Determination of the pressure that yields a target volume per atom in Ga2TeSe (P3m1)

For Ga2TeSe (P3m1), the pressure is sought at which the volume per atom comes to 23.17 Å³, with a tolerance of 0.20 Å³. The runs are PBE+D3(BJ) calculations performed in GPAW. Calculations can be carried out only at 0, 2, 4, 6 and 8 GPa.

At 0 GPa, the first calculation yields 27.19 Å³. The current value is too high. It is known that pressure lowers the volume per atom. The search therefore moves to 4 GPa, which yields 24.63 Å³. Linear estimation from the last two results places the target near 6.3 GPa. The closest setting available is 6 GPa, where the value is 23.82 Å³. The straight line through the two most recent results meets the target at roughly 7.6 GPa. At 8 GPa, the nearest setting that can be used, the calculation gives 23.14 Å³. This value meets the target of 23.17 Å³ within the tolerance, and no further run is needed.